For Zn5CdTe5Se (P3m1), the band gap depends on biaxial strain in the (11-20) plane. The aim is a value of 0.53 eV, within 0.01 eV. The calculations are done with vdW-DF in SIESTA. The crystal structures were relaxed beforehand with PBEsol. The settings at which a calculation may be performed are restricted to 0, +0.8, +1.6 and +2.4 %.

At 0 %, the first run yields 0.69 eV. The first run used a setting at one end of the range. Its result was too high. Only settings on one side remain. The next run uses +0.8 %. It gives 0.61 eV. A linear estimate from the last two runs points to about +1.60 %. The run at +1.6 % is the nearest possible. Its value is 0.53 eV. This is within the tolerance. The search ends here.